## Finding the biaxial strain in the (0001) plane that gives NaRhO2 (R-3m) a chosen mean nearest-neighbour distance

My aim was to find the biaxial strain in the (0001) plane for which the mean nearest-neighbour distance of NaRhO2 (R-3m) comes to 2.1661 Å with an accuracy of 0.0010 Å. I did this with PBEsol in Quantum ESPRESSO. The settings available to me were 0, +1, +2 and +3 %, and no others.

I started at 0 % and got 2.1416 Å. The value so far was too low. Since stretching a crystal usually moves its atoms apart, I moved to +2 %, which gave 2.1580 Å.

From a linear estimate based on the last two runs, the target should be at about +3.0 %. I ran the closest available setting, +3 %, and got 2.1668 Å. The result is within the tolerance, which ended the search after three runs.